Target: a density of 4.401 g/cm³ within 0.020 g/cm³ for AlIn2AsP2 (P3m1). Variable: biaxial strain in the (0001) plane. Calculations: PBE, GPAW. Restriction: the setting is limited to -3, -1.5, 0, +1.5 and +3 %.

First run, at 0 %: 4.297 g/cm³. The value so far is too low. Since stretching a crystal usually lowers its density, the next setting is -1.5 %, on the side this indicates. It gives 4.392 g/cm³. The result lies within the tolerance around the target 4.401 g/cm³. The search stops after two runs.